At which biaxial strain in the (0001) plane does the density of Ti8C5 (R-3m) reach 4.66 g/cm³, within 0.01 g/cm³? Calculations with MACE-MPA-0 in MACE 0.3.16 answer this. Calculations are available only at the following settings: -2.25, -1.5, -0.75 and 0 %.

A first run at 0 % yields 4.57 g/cm³. The value so far is too low. Since stretching a crystal usually lowers its density, the next setting should lie on the side this indicates, so we try -0.75 %. It gives 4.62 g/cm³. A straight line through the last two runs reaches the target at about -1.35 %. The nearest available setting is -1.5 %, which gives 4.66 g/cm³. With this, the target of 4.66 g/cm³ is met within the tolerance, and the search is complete.